# Tuning the electron affinity of SnF4 (I4/mmm) by number of layers

This section asks which number of layers gives SnF4 (I4/mmm) an electron affinity of 6.92 eV, within 0.04 eV, and answers it with r2SCAN+D3(BJ) calculations in the unnamed code. Calculations can be done at 1, 2, 3 and 4 layers and at no other setting.

The first run, at 2 layers, gives 6.59 eV.

Too low as it stands, the result leaves the direction open, so a second run is made at 4 layers, giving 6.93 eV.

This agrees with 6.92 eV to within the tolerance, and the search is complete.